A target minimum direct gap among crystals that contain arsenic

There are 11 candidates, all crystals that contain arsenic. The goal is a minimum direct gap of 1.9 eV, with a tolerance of 0.1 eV. Calculations use PBE in VASP, one crystal at a time. Earlier calculations supply the mean nearest-neighbour distance for each candidate. The table below gives them.

| candidate | mean nearest-neighbour distance (Å) |
|---|---|
| AlGaSbAs (Cm) | 2.54 |
| AlInAsP (Pmm2) | 2.48 |
| AlGaIn2AsP3 (Pmm2) | 2.46 |
| Ga8As7P (Cm) | 2.46 |
| RuAs2 (Pnnm) | 2.46 |
| Ga7As6P (R3m) | 2.46 |
| Al6AsP5 (P3m1) | 2.39 |
| TaAsO5 (Pnma) | 1.76 |
| CaAs2O6 (P-31m) | 1.93 |
| VBi2AsO8 (I-4) | 1.86 |
| MgSiAs2 (Pna2_1) | 2.43 |

Among crystals that contain arsenic, a larger mean nearest-neighbour distance mostly goes with a smaller minimum direct gap. Earlier results show this. The choice of candidate follows it.

1. The first candidate is Ga8As7P. Its minimum direct gap comes out at 0.3 eV.
2. The value lies below the target. A candidate with a smaller mean nearest-neighbour distance is needed. CaAs2O6, at 1.93 Å, gives 3.6 eV.
3. The value lies above the target. A candidate with a larger mean nearest-neighbour distance is needed. Al6AsP5, at 2.39 Å, gives 1.9 eV.

This crystal meets the target of 1.9 eV. The search stops.